Can one of 12 crystals with the rock-salt structure reach a density of 7.45 g/cm³? A match within 0.40 g/cm³ counts. We test candidates one after another with revPBE, run in VASP. One property is known from the start: the mean atomic mass. The table lists it for every candidate.

\begin{tabular}{lr}
\hline
candidate & mean atomic mass (u) \\
\hline
ScS & 38.5 \\
HgTe & 164.1 \\
NiO & 37.3 \\
InTe & 121.2 \\
ZrS & 61.6 \\
SrO & 51.8 \\
CaO & 28.0 \\
HfC & 95.3 \\
TaN & 97.5 \\
MgO & 20.2 \\
EuS & 92.0 \\
TlCl & 119.9 \\
\hline
\end{tabular}

Earlier results for crystals with the rock-salt structure show a pattern. Those with a higher mean atomic mass mostly have a higher density. This guides the choice of the next candidate. The search begins with CaO. The calculation gives 3.20 g/cm³. Too low. EuS has a higher mean atomic mass, namely 92.0 u, so it comes next. It gives 5.93 g/cm³. Draw a straight line through the last two points. It reaches the target at a mean atomic mass of roughly 127.6 u. InTe, at 121.2 u, is the closest match left. It gives 6.28 g/cm³. That falls short. Next is HgTe, whose mean atomic mass is higher at 164.1 u. The calculation yields 9.11 g/cm³. The search has not found the crystal it was after. Its mean atomic mass should be between 121.2 u and 164.1 u, judging by the results so far and by the rule that steered the search. None of the candidates not yet tried lies there. The nearest result was for InTe, at 6.28 g/cm³.